The search covers 11 crystals of the CsCl type and seeks a volume per atom of 10.193 Å³, within 0.200 Å³. Each step is one rSCAN calculation in GPAW. The mean atomic mass of each candidate is already known:

```
candidate  mean atomic mass (u)
GaPd                      88.07
LiAg                      57.41
AlRu                      64.03
AuIr                     194.59
ScRu                      73.01
HfRu                     139.78
MgAg                      66.09
ZnAu                     131.18
PbBi                     208.09
FeSi                      41.97
VMo                       73.45
```

Earlier results for crystals of the CsCl type show that those with a higher mean atomic mass mostly have a larger volume per atom. This guides the choice.

For PbBi, the first candidate, the volume per atom is 31.481 Å³. The result is above the target. A lower mean atomic mass is needed, so FeSi (41.97 u) comes next and gives 10.280 Å³. This is the crystal sought, and the search stops here after two runs.